NaLiCu2Se2 (P4mm): the strain along [001] under uniaxial stress that gives a band gap of 0.959 eV within 0.005 eV is sought. Each run uses r2SCAN in VASP 6.6.1. Before this step, each structure was relaxed with PBEsol. Runs are possible only at -3, -1.5, 0, +1.5 and +3 %.

The starting run, at +3 %, yields 0.848 eV. Starting at an end of the range gave a value that was too low. That leaves settings on one side only. The next run uses 0 % and gives 0.903 eV. A straight line through the last two runs reaches the target near −3.1 %. Nearest available setting −3 % gives 0.958 eV. The target is met within tolerance after three runs. No further runs.

The table below lists every run from this entry in order of execution.

<table>
<tr><th>strain (%)</th><th>band gap (eV)</th></tr>
<tr><td>3</td><td>0.848</td></tr>
<tr><td>0</td><td>0.903</td></tr>
<tr><td>−3</td><td>0.958</td></tr>
</table>